Using VASP 6.6.1 at the PBEsol level, we search for the biaxial strain in the (100) plane at which CdSnO3 (C2/m) attains a minimum direct gap of 0.67 eV, to within 0.01 eV. Runs are available exclusively at -2.4, -1.6, -0.8 and 0 %, and no intermediate settings were examined.

Starting at 0 %, we obtain 0.75 eV.

With the extreme setting yielding an excessive value in the first run, the remaining candidates all lie on a single side. The subsequent calculation at -1.6 % returns 0.67 eV. The result agrees with 0.67 eV to within the tolerance, so the search ends here, after two runs in total.